The aim of this experiment is to find the biaxial strain in the (001) plane at which ZrTi7N8 (C2/m) has an in-plane stress of -2.9 GPa, with a tolerance of 0.4 GPa. The runs use GFN1-xTB in tblite. The possible settings for a run are limited to -1, -0.5, +0.5 and +1 %, so the answer has to be found among these values.

The first run, at -0.5 %, gives -2.0 GPa.

Because more stretching needs more tensile stress, a result that is too high tells us which side to search next. The protocol takes -1 % and obtains -4.2 GPa.

The target of -2.9 GPa is bracketed by the neighbouring settings -1 % and -0.5 %, but it is reached by neither of them within the tolerance. The smaller deviation belongs to -0.5 %, with -2.0 GPa. Drawing a straight line between the two results, the target would lie at about -0.70 %.